# A target density of states near the Fermi level among crystals of the CsCl type

Target: a density of states near the Fermi level of 0.88 states/eV per atom, within 0.03 states/eV per atom, among 11 crystals of the CsCl type. Candidates are computed in turn with LDA in GPAW. The structures were relaxed beforehand with PBE, a different method.

Each candidate's mean atomic mass is known beforehand and listed below.

```
candidate  mean atomic mass (u)
AlFe                      41.41
SiSn                      73.40
InNi                      86.76
FeCo                      57.39
CoGe                      65.78
InIr                     153.52
InAg                     111.34
MnFe                      55.39
FeNi                      57.27
AlCo                      42.96
InAu                     155.89
```

For crystals of the CsCl type, earlier results suggest that the density of states near the Fermi level is mostly lower where the mean atomic mass is higher, so the choice follows the mean atomic mass.

The first candidate, AlFe, gives 1.12 states/eV per atom.

The result is too high. Next comes CoGe, whose mean atomic mass is higher (65.78 u). It gives 0.89 states/eV per atom.

That matches the target of 0.88 states/eV per atom, so this is the crystal sought, found after two runs.